We are looking for a crystal among 8 beryllium-doped crystals whose maximum gap near the Fermi level is 1.396 eV, give or take 0.040 eV. Each candidate is calculated separately with PBE in VASP 6.6.1.

We start from the change in volume per atom of each candidate, which earlier calculations provide. The table shows the values.

| candidate | crystal structure | defect | change in volume (%) |
|---|---|---|---|
| ScBO3 | R-3c | Be-doped, cell of 30 atoms | 1.0 |
| Ga3As2P | P3m1 | Be-doped, cell of 24 atoms | −2.7 |
| AlAs | wurtzite | Be-doped, cell of 36 atoms | −1.5 |
| Ga5As4P | I-4 | Be-doped, cell of 30 atoms | −2.1 |
| Al3As2P | I-4m2 | Be-doped, cell of 30 atoms | −1.8 |
| Al4GaSb2As3 | R3m | Be-doped, cell of 30 atoms | −2.1 |
| BP | I-4m2 | Be-doped, +1.5% biaxial strain in the (001) plane, cell of 32 atoms | 0.6 |
| Al7As5P2 | R3m | Be-doped, cell of 42 atoms | −1.3 |

For beryllium-doped crystals, earlier results suggest that the change in volume per atom and the maximum gap near the Fermi level rise together: a larger change in volume per atom mostly means a larger maximum gap near the Fermi level. The choice of candidate follows this rule.

The first candidate is Be-doped AlAs, and its maximum gap near the Fermi level comes out as 1.689 eV. We are above the target. The next crystal, Be-doped Al3As2P, has a smaller change in volume per atom (−1.8 %) and gives 1.424 eV. This crystal meets the target of 1.396 eV within the tolerance, so we stop after two runs.